Let's search 11 films with (110) faces for one whose ionisation energy comes to 6.39 eV, within 0.10 eV, calculating one candidate at a time with PBEsol in VASP 6.6.1. For the structures, we used ones already relaxed with PBE, a separate method from the one used here. So we start from what earlier calculations give for the band gap of each candidate:

```
candidate       crystal structure                     film  band gap (eV)
AlAgSe2(110)                I-42d                    8.5 Å          1.645
AgGaS2(110)                 I-42d                    8.2 Å          1.556
Pb2ClOF(110)                 Cmme                    8.0 Å          2.493
ScN(110)                rock salt                    6.4 Å          0.914
ScAlN2(110)                P4/mmm                    8.7 Å          1.302
SiC(110)              zinc blende         20.1 Å, H-capped          1.423
YSc2InN4(110)                   –  10 Å, In at the surface          0.374
NbNO(110)                  I4_1md                    5.6 Å          1.892
CdF2(110)                fluorite                    9.7 Å          2.590
Sb4Te3Se3(110)               C2/m                    7.0 Å          0.804
ZnGeP2(110)                 I-42d                    3.9 Å          1.286
```

Going by earlier results for films with (110) faces, those whose band gap is larger mostly have an ionisation energy that is higher. That steers the next pick. We start with AgGaS2(110), whose ionisation energy comes out as 5.99 eV. The result lies below the target. The next candidate therefore has a larger band gap, namely NbNO(110) at 1.892 eV, and gives 6.43 eV. Here we have it: this crystal is the one we wanted.